## Selecting from crystals of space group P-3m1 by minimum direct gap

We look among 8 crystals of space group P-3m1 for one with a minimum direct gap of 1.0 eV, within 0.1 eV. The minimum direct gap is calculated for one candidate at a time, with HSE06 in VASP. All geometries had been optimized with PBEsol before this work.

Below, each candidate appears with its known mean atomic mass.

```json
[
  {"candidate": "YInN2", "mean atomic mass (u)": 57.9},
  {"candidate": "SrCd2As2", "mean atomic mass (u)": 92.5},
  {"candidate": "YInCu2O4", "mean atomic mass (u)": 49.4},
  {"candidate": "Na2CuBr3", "mean atomic mass (u)": 58.2},
  {"candidate": "K3NaCr2O8", "mean atomic mass (u)": 26.6},
  {"candidate": "Rb2PtC2", "mean atomic mass (u)": 78.0},
  {"candidate": "Al2GaN3", "mean atomic mass (u)": 27.6},
  {"candidate": "BaCa2Sb2", "mean atomic mass (u)": 92.2}
]
```

Earlier results for crystals of space group P-3m1 show that a higher mean atomic mass mostly goes with a smaller minimum direct gap. This guides the choice.

The first candidate is YInCu2O4. Its minimum direct gap comes out at 2.8 eV. Since the value is too high, we try Rb2PtC2. Its mean atomic mass of 78.0 u is higher. The result is 1.7 eV. This is too high, so a crystal with a higher mean atomic mass is next: BaCa2Sb2, with 92.2 u. It gives 2.2 eV. The result for BaCa2Sb2 moved away from the target, against the rule of thumb. So mean atomic mass is not all that counts. The search goes on. Since the value is too high, we try SrCd2As2. Its mean atomic mass of 92.5 u is higher. The result is 1.0 eV. It meets the target within the tolerance. The search ends after four runs.